A search among crystals of space group P3m1 that contain carbon for a specified volume per atom

Which of 12 crystals of space group P3m1 that contain carbon has a volume per atom of 15.135 Å³, within 0.400 Å³? The volume per atom is calculated for one candidate at a time with LDA in SIESTA 5.4.2. Known values of mean atomic mass for the candidates are listed in the following table.

```json
[
  {"candidate": "Nb2MoCN2", "mean atomic mass (u)": 54},
  {"candidate": "SiPbCO", "mean atomic mass (u)": 66},
  {"candidate": "TiSnPbC", "mean atomic mass (u)": 96},
  {"candidate": "ZrTaCN", "mean atomic mass (u)": 75},
  {"candidate": "SiGe2Sn3C2", "mean atomic mass (u)": 69},
  {"candidate": "Ge6SnC", "mean atomic mass (u)": 71},
  {"candidate": "SiSnPbC", "mean atomic mass (u)": 92},
  {"candidate": "Ge2SnPb3C2", "mean atomic mass (u)": 114},
  {"candidate": "ZrTaAlC", "mean atomic mass (u)": 78},
  {"candidate": "ZrNb3Al2C2", "mean atomic mass (u)": 56},
  {"candidate": "HfTiSi4C6", "mean atomic mass (u)": 34},
  {"candidate": "GePb3C2", "mean atomic mass (u)": 120}
]
```

Earlier results for crystals of space group P3m1 that contain carbon show that those with a higher mean atomic mass mostly also have a larger volume per atom. This relation guides the choice of the next candidate. Calculation begins with Nb2MoCN2, which gives 10.405 Å³. Being too low, the last result points to a higher mean atomic mass. ZrTaAlC, with 78 u, is calculated next and gives 15.132 Å³. Since the value is sufficiently close to the target of 15.135 Å³, this is the crystal that was being looked for. The search required two runs.